Using PBEsol (shifted to the DD-r2SCANH gap) in VASP, we looked for the share of K replaced by Na at which the reflectance at 589 nm of KHS (Pmc2_1) comes to 5.0 %, allowing a deviation of 0.1 %. Calculations are available only at 0, 25, 75 and 100 %, so the answer is limited to these settings.

The first run, at 0 %, gives 3.8 %.

With the first run at an extreme setting giving too low a value, there was only one way to go, and 25 % was run next, giving 4.2 %.

A linear estimate from the last two runs points to about 75 %. We used 75 %, as near to this as possible, and found 4.8 %.

From a straight line through the two latest points, the target should lie at about 92 %. The closest setting, 100 %, gives 5.0 %.

This is within the tolerance, which ends the search after four runs.